### A target formation energy among crystals that contain lead

Among 9 crystals that contain lead, which has a formation energy of -0.90 eV/atom? We accept a deviation of 0.08 eV/atom. The formation energy comes from PBEsol calculations in the unnamed plane-wave code, one candidate at a time.

The mean nearest-neighbour distance of every candidate is known from earlier calculations. The table lists them.

```
candidate      structure  mean nearest-neighbour distance (Å)
PbO2                Pbcn                               2.1440
SiSn2Pb           P2_1/m                               2.6286
HfTi2NbPb4O12       Amm2                               2.0342
GeSn3Pb4              Cm                               2.7993
Cd4PbS5             C2/m                               2.6864
SiGePb              C2/m                               2.4968
KNaLi6Pb2O8           P1                               2.0177
Si5Ge5Pb2           P3m1                               2.4321
ZrRuPb2O6           Amm2                               2.0822
```

Earlier results on crystals that contain lead show mean nearest-neighbour distance and formation energy rising together in most cases. So a larger mean nearest-neighbour distance points to a higher formation energy.

Starting with HfTi2NbPb4O12, we obtain -2.34 eV/atom. The result falls short of the target, so a larger mean nearest-neighbour distance is needed. SiGePb has 2.4968 Å and gives 0.25 eV/atom. Since the value is too high, the next candidate has a smaller mean nearest-neighbour distance. That is PbO2, with 2.1440 Å. Its result is -0.88 eV/atom. This crystal fits. No further candidate is needed.